# Finding the biaxial strain in the (001) plane that gives Si3Sn (P-4m2) a chosen in-plane stress

Our goal: tune the biaxial strain in the (001) plane until the in-plane stress of Si3Sn (P-4m2) comes to -1.81 GPa, to within 0.30 GPa. Each run is a GFN1-xTB calculation done in tblite. The list of possible settings is short: -3, -1.5, +1.5 and +3 %. Nothing outside that list can be run.

Starting at -3 %, we get -3.36 GPa. The result is too low. It helps to recall that more stretching needs more tensile stress. Following that, we try -1.5 %, which gives -1.61 GPa. This is close enough to -1.81 GPa, and we can stop after two runs.